Finding the pressure that gives ZnCdSe2 (P3m1) a set minimum direct gap

For ZnCdSe2 (P3m1), the pressure that gives a minimum direct gap of 0.78 eV, within 0.01 eV, is sought with PBEsol calculations in the unnamed code. The search is limited to runs at 0, 2, 4 and 6 GPa.

Run one: 0 GPa, with 0.66 eV.

The first run used the extreme setting and gave a value that is too low, so only settings on one side remain. The next is 4 GPa, which gives 0.79 eV.

That meets the target of 0.78 eV within tolerance. The search stops here, after two runs.

Interpolating between runs puts exactly 0.78 eV at about 3.69 GPa.